Using PBEsol in the unnamed code, I search for the isotropic strain that gives WO3 (P4/nmm) a volume per atom of 14.60 Å³, with a tolerance of 0.09 Å³. The workflow only runs at a fixed set of settings, so I can choose among -2.67, -0.7, 0 and +1.72 % and no other values.

Starting at 0 %, I get 13.89 Å³. So far the result has been too low. A stretched lattice has more volume per atom, which is why I chose +1.72 % for the next run. The result was 14.62 Å³. The search is complete after two runs, as the result falls within the tolerance. If I interpolate between the runs, exactly 14.60 Å³ corresponds to roughly +1.673 %.